The question is at which biaxial strain in the (001) plane the minimum direct gap of BaZr2PbO6 (I4mm) reaches 3.80 eV, within 0.02 eV. It is answered by r2SCAN calculations in VASP 6.6.1. The calculations were done on structures that had previously been relaxed with PBEsol. Runs may be carried out at -1.6, -0.8, 0, +0.8 and +1.6 %, and at no other settings.

The first run is made at 0 %, and 3.94 eV is obtained. This lies above the target. To see which way to go, a second run is made at -0.8 %, which gives 4.02 eV. From a straight line through the last two results, the target is expected near +1.40 %. The run is made at +1.6 % and gives 3.79 eV. The result lies close enough to the target, and no further runs are needed. In total, three runs were made.